**Screening crystals that contain chlorine by band gap**

There are 17 crystals that contain chlorine to choose from, and the aim is a band gap of 2.34 eV, within 0.20 eV. Each candidate's band gap is computed separately at the PBE level in FLEUR. All structures had been relaxed beforehand at the PBEsol level. Each candidate's mean atomic mass is known from the outset and appears in the table that follows.

| candidate | mean atomic mass (u) |
|---|---|
| Rb2ClF (P4/mmm) | 56.3 |
| Li4BrCl3 (C2/m) | 26.8 |
| CsGeCl3 (cubic perovskite) | 62.4 |
| Rb2PtCl6 (Fm-3m) | 64.3 |
| K3NaCl4 (Pm-3m) | 35.3 |
| Cs2TiCl6 (Fm-3m) | 58.5 |
| Sr2TlAsCl2 (P-6m2) | 87.6 |
| Sr2SbCl (P4/mmm) | 83.1 |
| CsPbCl3 (cubic perovskite) | 89.3 |
| NaCl (rock salt) | 29.2 |
| K2AgSbCl6 (Fm-3m) | 52.1 |
| CsLaAsCl (R3m) | 95.5 |
| Li3ClO (Pm-3m) | 14.5 |
| Rb2PbCl6 (Fm-3m) | 65.6 |
| CsMgCl3 (R-3m) | 52.7 |
| CdSnSbCl (Amm2) | 97.1 |
| Li5BrCl4 (R-3m) | 25.6 |

Earlier results for crystals that contain chlorine show that those with a higher mean atomic mass mostly have a smaller band gap, and this guides the choice of candidate.

First in line is Rb2PbCl6, with a calculated band gap of 1.22 eV.

As the result falls short of the target, the next candidate should have a lower mean atomic mass. CsMgCl3, with 52.7 u, yields 5.14 eV.

Of the candidates not yet calculated, CsGeCl3, with a mean atomic mass of 62.4 u, lies nearest to the linear estimate of 61.9 u. It gives 0.65 eV.

The two most recent results, taken as lying on a straight line, indicate a mean atomic mass of approximately 58.7 u. Cs2TiCl6, with 58.5 u, is closest to this and yields 2.28 eV.

After four runs, Cs2TiCl6 is found to meet the target of 2.34 eV, with 2.28 eV.